# Screening crystals of three elements for a target maximum zone-centre phonon frequency without LO shift

Problem: find a crystal among 14 crystals of three elements with a maximum zone-centre phonon frequency without LO shift of 679.1 cm⁻¹, within 30.0 cm⁻¹. Method: calculate the maximum zone-centre phonon frequency without LO shift with SevenNet-0 in SevenNet, candidate by candidate.

Earlier calculations give the bulk modulus of each candidate, as listed in the table below.

```
candidate	bulk modulus (GPa)
Si3PbC4 (R3m)	155.6
CoPdGe (P4/nmm)	162.9
Ni3IrSi8 (Cmmm)	146.8
FePI (Pmn2_1)	87.3
CrMoN2 (R-3m)	199.9
ZrTaSi4 (C2/m)	148.2
ScIrSi3 (I4mm)	129.5
AlInPd (half-Heusler)	90.9
VRuSi4 (P4/mmm)	143.5
ZrHf3Se8 (Amm2)	95.0
HfRu2Si2 (I4/mmm)	165.9
NiAg2Sn (Pm)	77.0
WMoN2 (Pmm2)	334.6
TaPO4 (Cmmm)	279.6
```

In crystals of three elements, as earlier results show, the maximum zone-centre phonon frequency without LO shift is mostly higher where the bulk modulus is higher. This points to which candidate to take.

1. We begin with HfRu2Si2. Its maximum zone-centre phonon frequency without LO shift comes out as 466.2 cm⁻¹.
2. Too low. A higher bulk modulus should help, so the next candidate is CrMoN2, with a bulk modulus of 199.9 GPa. It gives 661.6 cm⁻¹.

This crystal meets the target of 679.1 cm⁻¹ within the tolerance, so it is the one we wanted.